**Finding a crystal of chosen minimum direct gap among crystals that contain tin**

Among 13 crystals that contain tin, the task is to find a crystal whose minimum direct gap is 4.02 eV to within 0.08 eV. The minimum direct gap is calculated with LDA, in SIESTA 5.4.2, candidate by candidate. All structures were relaxed with rev-vdW-DF2 before these calculations. Each candidate's mean atomic mass is known in advance:

| candidate | structure | mean atomic mass (u) |
|---|---|---|
| SnO | Cmce | 67 |
| SnBiSbTe4 | R3m | 137 |
| HfSn2Se6 | P-3m1 | 99 |
| ZnSnO2 | R-3m | 54 |
| ZrSnF6 | P2/c | 40 |
| Sn2Se3S | P3m1 | 84 |
| CdSn3O4 | P4mm | 67 |
| Ge3SnSe2S2 | Pm | 70 |
| CdSnO2 | P4/nmm | 66 |
| GeSnSb4Te8 | P2/m | 121 |
| Ge3SnSe4 | Pm | 82 |
| SnPbO2 | Cm | 89 |
| MgSnO2 | P2_1/m | 44 |

In crystals that contain tin, as earlier results show, a smaller minimum direct gap mostly accompanies a higher mean atomic mass. The search uses this as a guide.

1. Candidate one is SnBiSbTe4: 0.23 eV.
2. Too low, so the search moves to a lower mean atomic mass and takes MgSnO2, with 44 u. The result is 2.19 eV.
3. The last result is too low, so a crystal with a lower mean atomic mass comes next: ZrSnF6, at 40 u. It gives 3.98 eV.

Close enough to 4.02 eV, so this crystal is the one looked for.